The question is at which pressure the lattice parameter c of Lu2MgO4 (I4/mmm) reaches 11.269 Å, within 0.004 Å. Calculations with LDA in VASP answer it. The permitted settings are 0, 1.5, 3, 4.5 and 6 GPa. Runs at other settings are not possible.

The first run, at 0 GPa, gives 11.286 Å. The value so far is too high. It is known that pressure usually shortens the lattice parameters. The next setting is chosen on the side this points to. That setting is 1.5 GPa. It gives 11.266 Å. This value counts as a match for the target of 11.269 Å. The search ends here. By interpolation, the value of 11.269 Å lies at about 1.27 GPa.